Using GPAW at the PBE level, I search for the biaxial strain in the (100) plane that brings the minimum direct gap of CsPbBrCl2 (P4/mmm) to 1.88 eV, with a tolerance of 0.01 eV. For this question I was limited to -2.4, -1.2, 0, +1.2 and +2.4 %.

I begin at 0 %, where I find 1.81 eV.

Since the result is too low and one run does not indicate the direction, I add a run at +2.4 %, which gives 1.88 eV.

The result agrees with 1.88 eV within the tolerance, which concluded the search. In total I made two runs.